Among 13 crystals with the rock-salt structure, the search looks for a Fermi velocity of 4.2 ×10⁵ m/s, allowing 0.2 ×10⁵ m/s. Each candidate is calculated separately with PW91 in SIESTA.

Candidates, with their mean atomic mass as already known:

```json
[
  {"candidate": "NbC", "mean atomic mass (u)": 52},
  {"candidate": "ZrN", "mean atomic mass (u)": 53},
  {"candidate": "YS", "mean atomic mass (u)": 60},
  {"candidate": "LuS", "mean atomic mass (u)": 104},
  {"candidate": "GaAs", "mean atomic mass (u)": 72},
  {"candidate": "TaC", "mean atomic mass (u)": 96},
  {"candidate": "HfN", "mean atomic mass (u)": 96},
  {"candidate": "TiSi", "mean atomic mass (u)": 38},
  {"candidate": "VN", "mean atomic mass (u)": 32},
  {"candidate": "MoC", "mean atomic mass (u)": 54},
  {"candidate": "ZrSi", "mean atomic mass (u)": 60},
  {"candidate": "SiC", "mean atomic mass (u)": 20},
  {"candidate": "NbP", "mean atomic mass (u)": 62}
]
```

The search is guided by earlier results for crystals with the rock-salt structure, in which a higher mean atomic mass mostly came with a higher Fermi velocity.

The calculation for ZrN comes first and yields 10.2 ×10⁵ m/s.

The result exceeds the target. Next comes VN, whose mean atomic mass is lower at 32 u. Result: 4.3 ×10⁵ m/s.

The crystal meets the criterion, so no further candidate is needed. Total: two runs.